Among 9 crystals of the CdI2 type, the aim is to find one with a Fermi velocity of 4.113 ×10⁵ m/s, within 0.100 ×10⁵ m/s, by calculating the Fermi velocity with LAK in VASP 6.6.1 for one candidate after another. All structures had first been relaxed with rev-vdW-DF2.

Already known for each candidate is the mean atomic mass, given in the following table.

\begin{tabular}{lr}
\hline
candidate & mean atomic mass (u) \\
\hline
MoS2 & 53 \\
FeBr2 & 72 \\
PdTe2 & 121 \\
NiTe2 & 105 \\
CoTe2 & 105 \\
FeTe2 & 104 \\
PtTe2 & 150 \\
MoTe2 & 117 \\
TiTe2 & 101 \\
\hline
\end{tabular}

The choice is guided by earlier results for crystals of the CdI2 type: in these, a higher mean atomic mass mostly comes with a higher Fermi velocity.

The search starts with CoTe2, which gives 6.739 ×10⁵ m/s. Too high a result calls for a lower mean atomic mass, and MoS2, with 53 u, gives 4.134 ×10⁵ m/s. Since this is within the tolerance of the target value, this crystal is the one that was looked for, found after two runs.